**A target effective electron mass among crystals of three elements**

The aim is to find, among 12 crystals of three elements, one with an effective electron mass of 0.68 mₑ, within a tolerance of 0.01 mₑ. The calculations use revTPSS in VASP and are done one candidate at a time. The atomic positions and cell shapes were taken from a prior relaxation with rev-vdW-DF2. Earlier calculations provide the band gap for all candidates. They are collected here.

| candidate | structure | band gap (eV) |
|---|---|---|
| WMoTe4 | P-6m2 | 0.75 |
| MgPbO2 | P4mm | 1.97 |
| MgSn3O4 | P4mm | 1.10 |
| Pb2SeS | Amm2 | 0.82 |
| Al2PCl | P3m1 | 0.49 |
| MgGeO2 | P4mm | 1.21 |
| WMoO4 | P-6m2 | 0.42 |
| MgSnO2 | P4mm | 1.50 |
| CrMoO6 | P2_1/m | 1.40 |
| CaPbCl4 | P4/nmm | 3.34 |
| MgPb3O4 | P4mm | 1.69 |
| MgGe3O4 | P4mm | 1.01 |

Among crystals of three elements, a larger band gap has mostly gone with a larger effective electron mass in earlier results. We use this to pick the next candidate.

First we calculate MgGe3O4, which gives 0.44 mₑ. The value lies below the target. The next candidate, MgSnO2, has a larger band gap of 1.50 eV and yields 0.63 mₑ. A straight line through the two latest results meets the target at a band gap of about 1.63 eV, so the next candidate is MgPb3O4, at 1.69 eV. It yields 0.44 mₑ. The result for MgPb3O4 moved away from the target, against the rule of thumb, so the band gap is not all that counts. The search continues. Since the value falls short of the target, MgPbO2 was taken next because of its larger band gap of 1.97 eV. The result is 0.68 mₑ. The search therefore ends with this crystal.